Question: at which biaxial strain in the (001) plane does the density of MnFeNi6 (P4/mmm) reach 8.447 g/cm³, within 0.010 g/cm³? I answer it with MEAM calculations in LAMMPS. My calculations are restricted to -1.2, 0, +1.2 and +2.4 %, so the answer has to come from those runs.

Run 1, at +2.4 %, gives 8.358 g/cm³.

The value so far is too low. Since stretching a crystal usually lowers its density, I moved to +1.2 %, which gives 8.441 g/cm³.

That is inside the tolerance, and I need no further runs.